**Search among sheets that contain zirconium for a given density of states near the Fermi level**

Which of these 11 sheets that contain zirconium reaches a density of states near the Fermi level of 0.58 states/eV per atom within 0.01 states/eV per atom? Running them in turn with PBE in Quantum ESPRESSO.

The table lists the mean nearest-neighbour distance for each candidate. These values come from earlier calculations.

| candidate | mean nearest-neighbour distance (Å) |
|---|---|
| ZrSnTe4 | 2.927 |
| ZrTeSe | 2.762 |
| ZrReSe4 | 2.567 |
| Zr2HfPtTe8 | 2.829 |
| Zr2HfSnTe8 | 2.914 |
| ZrMoS4 | 2.461 |
| ZrVSe4 | 2.576 |
| ZrHfTe2Se2 | 2.765 |
| ZrWS4 | 2.460 |
| ZrTiTe2Se2 | 2.683 |
| ZrSnTe2Se2 | 2.788 |

For sheets that contain zirconium, a larger mean nearest-neighbour distance mostly goes with a lower density of states near the Fermi level. That is from earlier results. We use it to pick the next candidate. Run 1 is ZrSnTe4. Its density of states near the Fermi level comes out at 0.36 states/eV per atom. This is below the target, so a crystal with a smaller mean nearest-neighbour distance is next: ZrTiTe2Se2, with 2.683 Å. It gives 0.27 states/eV per atom. ZrTiTe2Se2 breaks the trend. Cannot rely on mean nearest-neighbour distance alone. Search goes on. Under target, so smaller mean nearest-neighbour distance next. Candidate ZrWS4, mean nearest-neighbour distance 2.460 Å. Result: 0.58 states/eV per atom. ZrWS4 meets the target with 0.58 states/eV per atom. Done after three runs.